We looked for a crystal with a density of 5.55 g/cm³, give or take 0.20 g/cm³, among 12 crystals that contain palladium. Candidates were calculated one by one with PBEsol in VASP. Here is the mean atomic mass of every candidate, known beforehand:

```
candidate           mean atomic mass (u)
Fe2CoPd (I4/mmm)                      69
CoPd5Si2Ge (Amm2)                     80
CaPd4O8 (R-3m)                        46
Co2PdPt3Si3 (Amm2)                    99
Co5Pd (P-3m1)                         67
GaCdPd10As2 (Pmmm)                   100
MnPdGe (P-62m)                        78
La2CuPdSi4 (Amm2)                     70
Ni3PdSi4 (Amm2)                       49
Sc2Pd2Pb (P4/mbm)                    102
LiAl2HgPd4 (R-3m)                     86
NaScPd6O8 (Pm-3)                      52
```

In earlier results for crystals that contain palladium, the ones with a higher mean atomic mass have mostly had a higher density too. We use this to pick the next candidate.

We start with Co2PdPt3Si3, which gives 12.29 g/cm³. Since that is too high, we pick CaPd4O8, whose mean atomic mass is lower at 46 u. Its result is 5.45 g/cm³. So this is the crystal we were looking for.